Search over 11 crystals of three elements for a volume per atom of 13.227 Å³ within 0.900 Å³. Method: PET-MAD-S 1.6 in UPET 0.3.1, one candidate per run. The table gives the known mean atomic mass for every candidate.

```
candidate,structure,mean atomic mass (u)
In2Ge2O7,Fd-3m,44
TlPbBr3,Pnma,130
SrSiSb,R3,79
In4Te3S,Cmmm,109
NbMo3As4,Pm,85
Sn4Te3Se,Pm-3m,117
ZnCd3Te4,P-43m,114
Li2CuAs,Heusler,38
Sc5Al3N8,P-6m2,26
LiPTe2,R3m,73
Rb2ClF,Pma2,56
```

Earlier results for crystals of three elements show that those with a higher mean atomic mass mostly have a larger volume per atom. This guides the choice.

First: Rb2ClF, giving 31.391 Å³. Too high. Next is Sc5Al3N8, whose mean atomic mass is lower (26 u). Result: 12.134 Å³. A linear estimate places the target near a mean atomic mass of 28 u. Of the remaining candidates, Li2CuAs (38 u) is closest and yields 13.304 Å³. The result meets 13.227 Å³ within the tolerance, and this crystal is the one looked for.